The question was which thickness of a film with (110) faces gave BeSe (zinc blende) an ionisation energy of 6.08 eV, within 0.01 eV. It was answered with calculations using PBEsol in GPAW. The workflow allowed runs at 5.4, 7.3, 9.1 and 10.9 Å and at no other settings.

Starting at 10.9 Å, the calculated value was 5.95 eV. The first run sat at one end of the range of settings and fell short of the target. With settings left on one side only, 9.1 Å was chosen next. It gave 5.97 eV. The direction was right but the distance too short, so 7.3 Å was tried next and gave 6.02 eV. The previous step moved in the right direction without reaching the target, so the search continued at 5.4 Å, which gave 6.08 eV. The result lay close enough to the target of 6.08 eV, so the search stopped here.